For AuPd (R-3m), the Fermi velocity depends on the biaxial strain in the (10-10) plane. This search finds the biaxial strain in the (10-10) plane that gives a Fermi velocity of 5.503 ×10⁵ m/s, within 0.005 ×10⁵ m/s. The calculations are done with r2SCAN+rVV10 in VASP. Calculations are restricted to the settings -1.5, -1, -0.5 and 0 %.

Run one uses -0.5 %. It yields 5.492 ×10⁵ m/s. The target is higher than this result. A second point is needed to find the direction. At -1 %, the value is 5.459 ×10⁵ m/s. The change moved the value away from the target. The next run therefore goes the other way, to 0 %. It gives 5.518 ×10⁵ m/s. The search ends without a match. The settings -0.5 % and 0 % are adjacent, and their results bracket the target of 5.503 ×10⁵ m/s. Neither is close enough. The nearest result is 5.492 ×10⁵ m/s, from -0.5 %. Interpolating linearly between them gives about -0.29 %.